Matching a wanted substitution energy within a set of nitrogen-doped crystals

Among 8 nitrogen-doped crystals, we look for one with a substitution energy of 3.6 eV, to within 0.1 eV. Each candidate is calculated in turn with SevenNet-0, using SevenNet. For each candidate the change in volume per atom is known from earlier calculations, and the values are as follows.

\begin{tabular}{lrrr}
\hline
candidate & crystal structure & defect & change in volume (\%) \\
\hline
RhO2 & P4\_2/mnm & N-doped, cell of 24 atoms & 0.375 \\
NbO & Pm-3m & N-doped, cell of 24 atoms & -0.034 \\
ZrHf3O8 & Pmm2 & N-doped, cell of 24 atoms & -0.019 \\
InCu3O2 & R-3m & N-doped, cell of 24 atoms & 0.345 \\
CuO & P4\_2/mmc & N-doped, cell of 32 atoms & -0.382 \\
Ca3PbO & Pm-3m & N-doped, cell of 35 atoms & 0.881 \\
SiC & I-4m2 & N-doped, +1\% biaxial strain in the (001) plane, cell of 32 atoms & -0.389 \\
SiGeO4 & C222\_1 & N-doped, cell of 24 atoms & 1.480 \\
\hline
\end{tabular}

Among nitrogen-doped crystals, a larger change in volume per atom has mostly gone with a higher substitution energy in earlier results. We use this to decide which candidate to try.

First we calculate N-doped SiGeO4 and obtain 5.0 eV.

That is too high, so we turn to a crystal with a smaller change in volume per atom: N-doped Ca3PbO, whose change in volume per atom is 0.881 %. It gives 3.6 eV.

This is the crystal we were looking for, and the search ends here.